To find the biaxial strain in the (010) plane at which PtIr7 (Cmmm) has a density of 22.48 g/cm³ within 0.06 g/cm³, runs at several settings are calculated with r2SCAN in VASP. Calculations are available only at -2.4, -1.2, 0, +1.2 and +2.4 %.

At +1.2 %, the first calculation gives 21.88 g/cm³. The value found up to this point is too low. Stretching a crystal usually lowers its density, so the search moves to -1.2 %, where the result is 22.49 g/cm³. The target is reached within the tolerance, and the search finishes here.